# Finding the strain along [010] under uniaxial stress that gives FePI (Pmn2_1) the wanted uniaxial stress

Target for FePI (Pmn2_1): a uniaxial stress of 1.098 GPa, within 0.300 GPa. I change the strain along [010] under uniaxial stress and calculate each setting with PBEsol+U in VASP 6.6.1. For this, I am restricted to runs at -2, -1, +1 and +2 %.

First setting tried: -2 %. Result: -2.727 GPa.

Result is too low. From physics, more stretching needs more tensile stress. Next I ran -1 %, and it gave -1.339 GPa.

By a straight line through the last two results, the target lies at about +0.8 %. I ran the nearest setting, +1 %, and got 1.205 GPa.

Close enough to 1.098 GPa. Search done.